**Selection of a crystal with a target change in volume per atom from cadmium-doped crystals**

The target is a change in volume per atom of 2.047 %, within 0.090 %, among 9 cadmium-doped crystals. The change in volume per atom is obtained for one candidate at a time from r2SCAN calculations in the unnamed code. The distance to the site's neighbours of each candidate is known from earlier calculations and is listed below.

```json
[
  {"candidate": "ZnO", "crystal structure": "zinc blende", "defect": "Cd-doped, cell of 32 atoms", "mean distance to neighbours (Å)": 2.169},
  {"candidate": "MnAl12", "crystal structure": "Im-3", "defect": "Cd-doped, cell of 26 atoms", "mean distance to neighbours (Å)": 2.833},
  {"candidate": "Sc3InN", "crystal structure": "Pm-3m", "defect": "Cd-doped, cell of 35 atoms", "mean distance to neighbours (Å)": 3.141},
  {"candidate": "BaIn9Ir2", "crystal structure": "P6/mmm", "defect": "Cd-doped, cell of 24 atoms", "mean distance to neighbours (Å)": 3.155},
  {"candidate": "Al2GaN3", "crystal structure": "P3m1", "defect": "Cd-doped, cell of 48 atoms", "mean distance to neighbours (Å)": 2.153},
  {"candidate": "PbTe", "crystal structure": "rock salt", "defect": "Cd-doped, cell of 32 atoms", "mean distance to neighbours (Å)": 3.143},
  {"candidate": "PtSi", "crystal structure": "Pnma", "defect": "Cd-doped, cell of 32 atoms", "mean distance to neighbours (Å)": 2.756},
  {"candidate": "GaAgO2", "crystal structure": "Pna2_1", "defect": "Cd-doped, cell of 32 atoms", "mean distance to neighbours (Å)": 2.164},
  {"candidate": "Al3Cu", "crystal structure": "P4/mmm", "defect": "Cd-doped, cell of 32 atoms", "mean distance to neighbours (Å)": 2.901}
]
```

For cadmium-doped crystals, earlier results indicate that the change in volume per atom is mostly smaller where the distance to the site's neighbours is larger. The choice of the next candidate follows this.

Starting with Cd-doped PtSi, the calculation gives a change in volume per atom of 1.376 %.

The result lies below the target. Moving to a smaller distance to the site's neighbours, the next candidate is Cd-doped ZnO, at 2.169 Å, and it gives 2.005 %.

Having reached the target after two runs, the search ends with this crystal.